The task is to find the biaxial strain in the (001) plane that gives SiO2 (I-42d) a band gap of 6.43 eV within 0.01 eV. Each run is an r2SCAN calculation in VASP 6.6.1. We can run the calculations at 0, +0.75, +1.5 and +2.25 % and at no other setting.

A first calculation at +2.25 % returns 6.39 eV. The opening run was at the limit of the settings and gave too low a value. All other settings are therefore on the same side, and +1.5 % came next. It returned 6.43 eV. That result is within the tolerance of the target, which ends the search.